I ask which of 13 crystals that contain zirconium has a Young's modulus of 327 GPa, within 10 GPa, and calculate the Young's modulus one candidate at a time with PET-OMat-S in UPET. The table gives the volume per atom of every candidate, as obtained in earlier calculations.

```
candidate     structure  volume per atom (Å³)
Zr2HfVN4           C2/m                  11.3
ZrZn2       cubic Laves                  17.0
ZrPdTe2S2          P2/m                  24.2
Zr2HfTi2N5         Immm                  11.1
SrZrPd2As2          R3m                  22.5
ZrWSi4             F222                  15.0
Zr2MnMoB8          Pmmm                   9.3
ZrTa               Cmmm                  20.2
ZrTaSi4            F222                  15.6
K2ZrMoO6         P4/mmm                  13.6
ZrWC               P3m1                  14.5
Ba2ZrHfO6        P4/mmm                  15.0
Ba2ZrTiO6          Amm2                  14.5
```

Since earlier results for crystals that contain zirconium mostly pair a larger volume per atom with a lower Young's modulus, I use the volume per atom to pick which candidate to try. A first calculation for ZrZn2 yields 140 GPa. Too low. A crystal with a smaller volume per atom comes next, namely Zr2HfTi2N5 at 11.1 Å³, which gives 343 GPa. Following a straight line through the last two results, the target should lie near a volume per atom of 11.6 Å³. The closest remaining candidate, Zr2HfVN4 at 11.3 Å³, gives 324 GPa. This crystal matches the target of 327 GPa within the tolerance, so it is the one I was looking for. The search took three runs.